Sought: the share of Si replaced by Ti at which SiO2 (P6_3/mmc) has a lattice parameter c of 8.9359 Å, within 0.0600 Å. Calculated with r2SCAN in VASP 6.6.1. The available settings are limited to 0, 25, 50, 75 and 100 %.

A first run at 50 % yields 9.1051 Å. Too high, with no direction known from one run. A second run at 0 % yields 8.5415 Å. The last two runs, joined by a straight line, put the target at about 35 %. The run at 25 %, nearest available, gives 8.9557 Å. This meets the target within the tolerance. The search ends after three runs.